### Share of Ge replaced by Si as a means to set the density of Pt2Ge (P-62m)

At which share of Ge replaced by Si does the density of Pt2Ge (P-62m) come to 16.152 g/cm³, within 0.040 g/cm³? This is answered with PET-OMAD-S in UPET 0.3.1. The available runs are limited to 0, 33.3, 66.7 and 100 %.

The first setting is 66.7 %. It gives 16.421 g/cm³.

This lies above the target. To find the direction, a second run is made at 0 %. The result is 16.878 g/cm³.

This step went in the wrong direction. A run on the other side, at 100 %, gives 16.162 g/cm³.

The search ends here. At 100 %, the value is 16.162 g/cm³, within the tolerance. It took three runs.

The table that follows summarises the runs. Their order is the order of calculation.

| share replaced (%) | density (g/cm³) |
|---|---|
| 66.7 | 16.421 |
| 0 | 16.878 |
| 100 | 16.162 |